## Matching a wanted maximum zone-centre phonon frequency without LO shift within crystals of three elements: a computational search

This search covers 11 crystals of three elements and targets a maximum zone-centre phonon frequency without LO shift of 860.8 cm⁻¹ within 20.0 cm⁻¹. The maximum zone-centre phonon frequency without LO shift is calculated for each candidate in turn, with MACE-MPA-0 in MACE.

We start from the mean nearest-neighbour distance of the candidates, as found in earlier calculations.

```
candidate          mean nearest-neighbour distance (Å)
Hf4AlGa3 (Pmmm)                                   2.94
Zn4SnO5 (R3m)                                     2.03
Mg7ZnSe8 (Cmmm)                                   2.73
LiGaO2 (P6_3/mmc)                                 1.85
MnInCo2 (Heusler)                                 2.61
Nb2CuRu (P4/mmm)                                  2.75
GeTeSe4 (Cmmm)                                    2.66
YInO3 (R32)                                       2.21
ScVGa2 (Pmmm)                                     2.72
Hf3V2N5 (R-3m)                                    2.17
Al2GaAs3 (P3m1)                                   2.48
```

Since earlier results for crystals of three elements mostly pair a larger mean nearest-neighbour distance with a lower maximum zone-centre phonon frequency without LO shift, we choose candidates accordingly.

ScVGa2 comes first, and its maximum zone-centre phonon frequency without LO shift is 227.9 cm⁻¹. The value is too low, and Zn4SnO5, having a smaller mean nearest-neighbour distance of 2.03 Å, is therefore examined. It gives 560.2 cm⁻¹. The result is below the target. Next is LiGaO2, with a smaller mean nearest-neighbour distance of 1.85 Å, giving 863.9 cm⁻¹. With this result the crystal meets the target of 860.8 cm⁻¹, and we stop after three runs.